## Crystals of space group Pa-3 that contain antimony: search for a prescribed density

The aim is to identify which of 11 crystals of space group Pa-3 that contain antimony has a density of 8.6 g/cm³, within 0.2 g/cm³. The density is calculated for one candidate at a time, using PBEsol in VASP 6.6.1. The following table lists the candidates and their known mean atomic mass.

| candidate | mean atomic mass (u) |
|---|---|
| PdSb2 | 117 |
| ZnSb2 | 103 |
| AlSb | 74 |
| PtSb2 | 146 |
| AuSb2 | 147 |
| WSb2 | 142 |
| GaSb | 96 |
| CoSb2 | 101 |
| BaSb2 | 127 |
| SiSb2 | 91 |
| FeSb2 | 100 |

Among crystals of space group Pa-3 that contain antimony, a higher mean atomic mass has mostly been found together with a higher density in earlier results, and the search is directed accordingly. The first candidate is SiSb2, whose density comes out as 6.2 g/cm³. The value lies below the target. The search therefore moves to PdSb2, whose mean atomic mass of 117 u is higher, and obtains 8.6 g/cm³. This crystal meets the criterion, and no further candidates need to be examined.